Looking through crystals of space group P2/m that contain silicon for a given volume per atom

Let's find which of 9 crystals of space group P2/m that contain silicon reaches a volume per atom of 17.0 Å³, within 0.4 Å³. The volume per atom of each candidate comes from PBEsol in GPAW, one at a time.

We start with the mean atomic mass, which is known for all of them.

```json
[
  {"candidate": "ZrSi3O8", "mean atomic mass (u)": 25.29},
  {"candidate": "SiSn3O8", "mean atomic mass (u)": 42.68},
  {"candidate": "MgAlSi4", "mean atomic mass (u)": 27.27},
  {"candidate": "SiGe3O8", "mean atomic mass (u)": 31.16},
  {"candidate": "ZrSiGe2O8", "mean atomic mass (u)": 32.71},
  {"candidate": "TiSi3O8", "mean atomic mass (u)": 21.68},
  {"candidate": "BaLaSi4", "mean atomic mass (u)": 64.76},
  {"candidate": "HfSi3O8", "mean atomic mass (u)": 32.56},
  {"candidate": "NbW3Si8", "mean atomic mass (u)": 72.43}
]
```

So for crystals of space group P2/m that contain silicon, the earlier results suggest a rule: when the mean atomic mass is higher, the volume per atom is mostly larger too. We use that to pick candidates.

So we try MgAlSi4 first, and the volume per atom is 18.2 Å³. The value is above the target, so we move to TiSi3O8, with its lower mean atomic mass of 21.68 u. It gives 8.6 Å³. Using a straight line through the two latest results, we'd want a mean atomic mass of about 26.57 u. Among those left, ZrSi3O8 is nearest at 25.29 u, and its result is 9.1 Å³. We've now done three runs, and it's worth stepping back. The pattern in the results, together with the search rule, points to a mean atomic mass between 25.29 u and 27.27 u. When we check the candidates we haven't run yet, none of them has a value there. So we stop here without a match, and the closest result remains 18.2 Å³ for MgAlSi4.